**Screening crystals of the NiAs type for a given lattice parameter a**

Using revTPSS in VASP, we calculate the lattice parameter a of 9 crystals of the NiAs type one by one until a value of 4.47 Å, within 0.05 Å, is found.

The candidates and their known mean atomic mass are as follows.

| candidate | mean atomic mass (u) |
|---|---|
| CoS | 45.50 |
| AlAs | 50.95 |
| NiAs | 66.81 |
| InSb | 118.29 |
| MoSb | 108.86 |
| GaAs | 72.32 |
| InSn | 116.76 |
| PbTe | 167.40 |
| FeS | 43.95 |

Earlier results for crystals of the NiAs type link a higher mean atomic mass to a larger lattice parameter a in most cases, and the candidates are chosen accordingly.

We start with FeS, which gives 3.31 Å.

Since the result falls short of the target, the next candidate has a higher mean atomic mass. This is PbTe (167.40 u), which gives 4.51 Å.

This crystal is therefore the one sought, found after two runs.